Using PBEsol in VASP 6.6.1, we search for the pressure at which the lattice parameter c of Sr2TiBr2N2 (I4/mmm) equals 14.2483 Å within 0.0900 Å. Runs are possible only at 0, 5, 10, 15 and 20 GPa.

The first run, at 15 GPa, gives 14.4594 Å.

It is known that pressure usually shortens the lattice parameters. With the value too high, the next setting is 20 GPa, and it gives 14.2286 Å.

This is within tolerance of the target, so the search ends.